The task here is to find, among 11 crystals of space group Cm that contain carbon, a crystal whose density is 4.29 g/cm³ within 0.40 g/cm³. Each candidate is calculated in turn with SevenNet-l3i5 in SevenNet. The mean atomic mass of each candidate is already known and is listed in the table below.

| candidate | mean atomic mass (u) |
|---|---|
| TaNb2P2C | 73.5 |
| Ti3CrCN3 | 31.2 |
| Si3C | 24.1 |
| Si5C7 | 18.7 |
| Si6GeC | 31.6 |
| NbW4MoC6 | 83.0 |
| Si7Ge2Sn2C | 49.3 |
| Si5SnC6 | 27.6 |
| Si7C | 26.1 |
| Ge7C | 65.1 |
| NbW2C3 | 82.8 |

Among crystals of space group Cm that contain carbon, a higher mean atomic mass mostly goes with a higher density, as earlier results show. This tells us which candidates to try first.

Starting with Ge7C, we obtain a density of 5.25 g/cm³.

Since the value is too high, we choose Si6GeC, which has a lower mean atomic mass of 31.6 u. The calculation yields 2.85 g/cm³.

If the value changed linearly with the mean atomic mass, the target would lie at about 51.7 u. Of the candidates still open, Si7Ge2Sn2C (49.3 u) is the closest, and it gives 3.89 g/cm³.

Since the result falls within the tolerance, the search ends with this crystal.